**Screening crystals that contain tantalum for a target maximum zone-centre phonon frequency without LO shift**

The question here is which of 15 crystals that contain tantalum has a maximum zone-centre phonon frequency without LO shift of 484.69 cm⁻¹, within 20.00 cm⁻¹. The maximum zone-centre phonon frequency without LO shift is calculated one candidate at a time with PBEsol in the unnamed code.

The table below gives the volume per atom of the candidates, as obtained in earlier calculations.

| candidate | structure | volume per atom (Å³) |
|---|---|---|
| TiTaSi | P-62m | 15.4 |
| TaCuW2 | P4mm | 15.1 |
| HfTaSi | P4/nmm | 17.4 |
| Ta3NbC4 | Cmmm | 11.0 |
| Ta2CuRu | I4/mmm | 15.0 |
| Ti2TaW | F-43m | 16.4 |
| Ta2NbCN2 | P-6m2 | 10.8 |
| TiTa3Ru2 | P4/mmm | 15.9 |
| ZrTaVSi6 | P2 | 14.3 |
| HfTaNb2C4 | P4/mmm | 11.3 |
| ZrTaAlC | P-6m2 | 15.4 |
| RbTaO3 | cubic perovskite | 13.0 |
| Ta2WN3 | Amm2 | 10.4 |
| TaReMoP3 | P-6 | 14.4 |
| LiTaSe3 | R3c | 21.3 |

Since earlier results for crystals that contain tantalum show that a larger volume per atom mostly goes with a lower maximum zone-centre phonon frequency without LO shift, the volume per atom serves as a guide in this search.

The search begins with ZrTaVSi6. Its calculated maximum zone-centre phonon frequency without LO shift is 417.02 cm⁻¹. The result lies below the target. We therefore move to a smaller volume per atom and calculate HfTaNb2C4 (11.3 Å³), which yields 652.57 cm⁻¹. Following a straight line through the last two results, the target should lie near a volume per atom of 13.4 Å³. The closest remaining candidate, RbTaO3 at 13.0 Å³, gives 483.75 cm⁻¹. This is the crystal that was looked for, so the search ends here.